Among 10 crystals that contain selenium, the workflow seeks one with a minimum direct gap within 0.1 eV of 2.5 eV, calculating the minimum direct gap with r2SCAN in VASP for one candidate at a time. Before these calculations, each structure was relaxed with PBEsol. The mean atomic mass of each candidate is already known:

| candidate | mean atomic mass (u) |
|---|---|
| Sr2SeSO6 (Pm) | 38.23 |
| Mg3Zn4Se4S3 (Imm2) | 53.32 |
| CdSe2 (Pa-3) | 90.12 |
| LiIn2AgSe4 (I-4) | 82.54 |
| Ti3SnSe8 (P-4) | 74.51 |
| Zn3Hg2Se3S2 (R3m) | 89.84 |
| Zn3Be2Se2S3 (R3m) | 46.83 |
| GaInBi2Se6 (P-6m2) | 107.63 |
| Al2CuAgSe4 (I-4) | 67.66 |
| Cd3Pb2SeS4 (Imm2) | 95.88 |

Earlier results for crystals that contain selenium indicate that those with a higher mean atomic mass mostly have a smaller minimum direct gap, and the search uses this. The first candidate is Ti3SnSe8, with a minimum direct gap of 1.2 eV. Since the value is too low, the next candidate is Zn3Be2Se2S3, whose mean atomic mass is lower (46.83 u). Result: 2.7 eV. The linear estimate from the last two results is a mean atomic mass of about 50.52 u. The closest candidate left is Mg3Zn4Se4S3, at 53.32 u, which gives 2.5 eV. This crystal is the match, found after three runs.